# Strain normal to the plane of ZrHf3O8 (Amm2) as a function of biaxial strain in the (010) plane

The task is to locate the biaxial strain in the (010) plane for which the strain normal to the plane of ZrHf3O8 (Amm2) equals −0.54 %, with a tolerance of 0.10 %. All runs use PET-OMAD-S in UPET. Runs can be carried out at -1.5, -0.75, +0.75 and +1.5 %, and at no other settings.

A first calculation is made at +1.5 % and gives −1.10 %. Given that a crystal that is stretched in a plane usually gets thinner across it, and that the present value is too low, the setting −0.75 % follows. Its result is 0.56 %. A linear estimate based on the last two results gives about +0.74 %. At +0.75 %, the nearest available setting, the value is −0.55 %. The result is close enough to the target value of −0.54 %, so the search ends after three runs.